Among 13 crystals that contain aluminium, one with a Young's modulus of 172 GPa, within 9 GPa, is sought. Each candidate gets its own LDA calculation in VASP.

The candidates, with formation energy as known from earlier calculations:

| candidate | formation energy (eV/atom) |
|---|---|
| MnCrAl2 (Heusler) | -0.04 |
| AlGaSbAs (R3m) | -0.24 |
| GaAlN2 (P-4m2) | -1.26 |
| AlNiWMo (F-43m) | -0.01 |
| Al2PN (R3m) | -0.81 |
| AlP (NiAs type) | -0.43 |
| Al3SbP2 (P3m1) | -0.37 |
| Li2AlAg (Heusler) | -0.19 |
| NbAlO4 (Cmmm) | -3.21 |
| Y3AlN4 (R-3m) | -1.83 |
| MgZrAlIr (F-43m) | -0.68 |
| LuAl2GaO6 (R3) | -3.21 |
| NaAlSeS (R3m) | -0.96 |

Among crystals that contain aluminium, a higher formation energy has mostly gone with a lower Young's modulus in earlier results, so that guides which candidate to try. First candidate: AlGaSbAs, with a Young's modulus of 92 GPa. Since the value is too low, GaAlN2 is tried next for its lower formation energy of -1.26 eV/atom. It gives 294 GPa. Linear estimate from the last two results: a formation energy of about -0.64 eV/atom. Next is MgZrAlIr (-0.68 eV/atom), the closest left, with 175 GPa. The search ends here, with this crystal as the answer.